# Tuning the mean nearest-neighbour distance of AlInAsP (Pmm2) by biaxial strain in the (001) plane

My aim in this section is to find the biaxial strain in the (001) plane at which AlInAsP (Pmm2) attains a mean nearest-neighbour distance of 2.439 Å, to within 0.001 Å. The calculations were done with PBEsol, using GPAW. The available data are limited to the settings -1.5, -0.75, 0, +0.75 and +1.5 %.

The first run, at 0 %, gives 2.451 Å. The search has so far produced a value that is too high. As stretching a crystal usually moves its atoms apart, the setting to try next is −0.75 %. Its result is 2.445 Å. A linear estimate from the last two results places the target near −1.50 %. I therefore ran at −1.5 %, the closest setting available, which gives 2.439 Å. That is close enough to 2.439 Å, and the search is complete.